## A search among crystals of space group I-4m2 for a prescribed effective hole mass

This search examines 10 crystals of space group I-4m2 for an effective hole mass of 0.69 mₑ, with a tolerance of 0.07 mₑ. Each candidate is calculated individually with PBE, using VASP 6.6.1. The geometries were taken from an earlier relaxation with PBEsol.

The band gap of each candidate is known from earlier calculations and is listed below.

| candidate | band gap (eV) |
|---|---|
| HfSi2GeO8 | 1.6 |
| YSc2InN4 | 0.7 |
| YSc2GaN4 | 0.6 |
| LaTaSi2O8 | 3.1 |
| Li2ScInO4 | 3.1 |
| YSc2AlN4 | 0.4 |
| ZrHfGe2O8 | 4.3 |
| Al3GaIn4As8 | 0.4 |
| HfTiSiSnO8 | 2.7 |
| TiSi2C3 | 0.8 |

For crystals of space group I-4m2, earlier results indicate that the effective hole mass is mostly larger where the band gap is larger. This trend is used to choose the next candidate.

Starting with LaTaSi2O8, one obtains an effective hole mass of 1.26 mₑ. The value is above the target. A smaller band gap is therefore sought, and HfSi2GeO8 (1.6 eV) is calculated next, giving 2.11 mₑ. The value obtained for HfSi2GeO8 runs counter to the rule of thumb and lies further from the target. Other influences besides the band gap are thus at work, and the search goes on. Since the result is too high, the search moves to a smaller band gap. The candidate YSc2AlN4, whose band gap is 0.4 eV, gives 0.34 mₑ. A linear estimate from the two latest results gives a band gap of approximately 0.6 eV. Of the candidates not yet calculated, YSc2GaN4 lies nearest at 0.6 eV, and it yields 0.30 mₑ. For YSc2GaN4 the result departs from the target rather than approaching it. The band gap therefore cannot be the sole guide, and further candidates are examined. As the result falls short of the target, the next candidate should have a larger band gap. TiSi2C3, at 0.8 eV, is chosen and yields 0.72 mₑ. The search among the crystals is therefore complete, with this crystal meeting the target of 0.69 mₑ.